Target: a net spin moment per atom of 0.39 μB, within 0.02 μB, from a pool of 10 crystals of space group R-3. Each run covers one candidate, using PBEsol in GPAW. Below, each candidate is listed with its volume per atom from earlier calculations.

| candidate | volume per atom (Å³) |
|---|---|
| MgFeO3 | 9.489 |
| TiCoO3 | 9.962 |
| NiF3 | 10.629 |
| CoPtF6 | 12.240 |
| TiFeO3 | 10.174 |
| CuSnF6 | 13.404 |
| NiPtF6 | 11.802 |
| Cr2S3 | 15.726 |
| MnMo6Se8 | 19.277 |
| Cr2Te3 | 22.805 |

For crystals of space group R-3, earlier results mostly pair a larger volume per atom with a smaller net spin moment per atom. Candidates are picked with this in mind.

We start with NiPtF6, which gives 0.25 μB.

The value lies below the target. Next is MgFeO3, whose volume per atom of 9.489 Å³ is smaller, and it gives 0.40 μB.

This crystal is the one sought, so the search ends after two runs.